## Search among crystals of three elements for a specified minimum direct gap

A minimum direct gap of 1.44 eV, to within 0.10 eV, is sought among 12 crystals of three elements. One candidate at a time is calculated with PBE0@PBE in GPAW 26.7.0. Structural relaxation was carried out in advance with r2SCAN+D3(BJ).

For each candidate, the mean atomic mass is available in advance, as shown below.

| candidate | mean atomic mass (u) |
|---|---|
| PHF2 (P2_12_12_1) | 17 |
| AsSI (Pnma) | 78 |
| Ga2SeS (P-6m2) | 63 |
| In3Se2S (Cm) | 89 |
| BiSCl (Pnma) | 92 |
| Hf2Se3S (Pm) | 104 |
| Bi3SbTe6 (Cm) | 151 |
| CaH2O2 (P-3m1) | 15 |
| WMoS4 (Pmmn) | 68 |
| ZrIN (Pmmn) | 77 |
| WAsBr (P6_3mc) | 113 |
| AuBiCl4 (Cmmm) | 91 |

Among crystals of three elements, those with a higher mean atomic mass have mostly been found to have a smaller minimum direct gap. The choice is guided accordingly.

The first candidate is ZrIN, and its minimum direct gap comes out as 3.15 eV.

Too high a value calls for a higher mean atomic mass, and WAsBr, with 113 u, is calculated next, yielding 2.25 eV.

A straight line through the last two results puts the target at a mean atomic mass of about 145 u. Of the candidates left, Bi3SbTe6 comes nearest, at 151 u. It gives 1.20 eV.

On the basis of the results obtained and the rule by which the search was guided, the wanted crystal is expected to have a mean atomic mass between 113 u and 151 u. No untried candidate falls within this range, and the search is therefore closed without a match. The closest result, 1.20 eV, was obtained for Bi3SbTe6.